The target was a refractive index of 1.798, within 0.040, and the candidates were 10 crystals that contain magnesium. I calculated them one at a time with EV93 in VASP 6.6.1. Before these runs, the structures had already been relaxed with r2SCAN.

Earlier calculations had given the band gap for every candidate, listed below.

```
candidate,band gap (eV)
MgZnAlCuTe4 (I-4),1.78
MgCdSnS3 (P3m1),0.92
MgAlGaO4 (Cm),3.64
Mg2CdSeS2 (Cmc2_1),3.13
MgGa2Se4 (I-42m),1.78
Mg2Al3GaO8 (Cm),4.51
Mg2AlCuTe4 (I-42m),1.87
MgAl2Se4 (I-42m),2.70
MgAl2O4 (R3m),5.11
Mg2AlGa3O8 (Cm),3.32
```

Among crystals that contain magnesium, earlier results showed band gap and refractive index mostly moving in opposite directions: a larger band gap usually meant a lower refractive index. This guided the choice. The first candidate was Mg2AlCuTe4, and its refractive index came out as 2.584. The result was above the target, so the next candidate needed a larger band gap. I chose Mg2Al3GaO8 (4.51 eV), which gave 1.772. The result was within the tolerance, so the search among the crystals ended here after two runs.